Which of 13 crystals that contain sodium has a band gap of 3.10 eV, to within 0.10 eV? To answer this, candidates are calculated one after another with PBEsol, using ABINIT. Before the present calculations, PBE had been used to relax the crystal structures.

The table below gives the known mean atomic mass for every candidate.

<table>
<tr><th>candidate</th><th>structure</th><th>mean atomic mass (u)</th></tr>
<tr><td>NaYSe2</td><td>R-3m</td><td>67.5</td></tr>
<tr><td>NaYbTe2</td><td>R-3m</td><td>112.8</td></tr>
<tr><td>NaCoO2</td><td>R-3m</td><td>28.5</td></tr>
<tr><td>Na2Tl2PBr</td><td>P4mm</td><td>94.3</td></tr>
<tr><td>NaBiS2</td><td>P4/mmm</td><td>74.0</td></tr>
<tr><td>Na2MoO4</td><td>spinel</td><td>29.4</td></tr>
<tr><td>Na2Li2TeSe3</td><td>P3m1</td><td>53.0</td></tr>
<tr><td>NaAuF4</td><td>I4/mcm</td><td>49.3</td></tr>
<tr><td>K2Na2PBr</td><td>P4mm</td><td>39.2</td></tr>
<tr><td>NaNbO3</td><td>R3c</td><td>32.8</td></tr>
<tr><td>NaZrTiBiO6</td><td>Cm</td><td>46.7</td></tr>
<tr><td>NaYbSe2</td><td>R-3m</td><td>88.5</td></tr>
<tr><td>Rb2Na2PBr</td><td>P4mm</td><td>54.6</td></tr>
</table>

Among crystals that contain sodium, earlier results indicate that a higher mean atomic mass mostly goes with a smaller band gap. The selection of candidates is guided accordingly. The search started from NaYSe2, for which the calculated band gap is 1.79 eV. Because the result is too low, a candidate with a lower mean atomic mass followed, namely NaZrTiBiO6 with 46.7 u. The calculated value is 3.13 eV. This crystal is therefore the one sought, and the search is concluded after two runs.